The task is to find the share of P replaced by As that gives AlB2SbP2 (P3m1) a volume per atom of 18.15 Å³, to within 0.07 Å³. The volume per atom is calculated with HSE06 in the unnamed code. Only the settings 0, 25, 50, 75 and 100 % can be computed.

Starting at 0 %, we obtain 16.66 Å³. With the first run at the edge of the range and its value too low, one side of the range is closed. The next run is at 25 %. Its value is 17.01 Å³. The target is still ahead. The next setting, 50 %, gives 17.37 Å³. A further step in the same direction is needed. The run at 75 % gives 17.74 Å³. The last step went the right way but not far enough. The next run, further on at 100 %, gives 18.12 Å³. The tolerance is satisfied. The search therefore ends.